Among 10 crystals of four elements, one with an effective hole mass of 1.37 mₑ, within 0.05 mₑ, was sought. Candidates were calculated one after another with PBE in VASP. Earlier calculations had already given the minimum direct gap for every candidate. These values are shown in the table.

| candidate | structure | minimum direct gap (eV) |
|---|---|---|
| Y2Sc2InN5 | I4/mmm | 0.3 |
| BaPbI2F2 | R-3m | 2.3 |
| Sc2Ga3InN6 | Amm2 | 0.8 |
| Ca2TiPbO6 | Amm2 | 1.1 |
| YGa6InN8 | P-42m | 1.3 |
| Zn4CdSe4S | Imm2 | 1.1 |
| Pb2BrClF2 | P4mm | 3.0 |
| Na4VSbAs4 | I222 | 1.2 |
| ZnCdSeS | Pm | 0.8 |
| Al4GaBN6 | Cm | 3.5 |

Among crystals of four elements, a larger minimum direct gap had mostly gone with a larger effective hole mass in earlier results. The search used this as a guide, within crystals of four elements only.

1. The first calculation, for Sc2Ga3InN6, returned 0.69 mₑ.
2. The result lay below the target. The next candidate, YGa6InN8, had a larger minimum direct gap (1.3 eV) and gave 1.37 mₑ.

With this result inside the tolerance, the crystal was identified and no further candidates were examined. The search used two runs.